Which biaxial strain in the (010) plane gives Si2GeO6 (C222) the wanted minimum direct gap

Calculations with PBEsol in GPAW determine at which biaxial strain in the (010) plane the minimum direct gap of Si2GeO6 (C222) reaches 4.426 eV, to within 0.006 eV. Calculations are available only at -1.6, -0.8, 0, +0.8 and +1.6 %.

At 0 %, the first run yields 4.462 eV.

The value lies above the target. With one point the direction is unknown, so a second run follows at +1.6 %, giving 4.372 eV.

A straight line through the two latest results meets the target near +0.64 %, so the next run uses +0.8 % and gives 4.425 eV.

This is within the tolerance, so the search ends.

The runs, in the order performed, are as follows.

| strain (%) | minimum direct gap (eV) |
|---|---|
| 0 | 4.462 |
| 1.6 | 4.372 |
| 0.8 | 4.425 |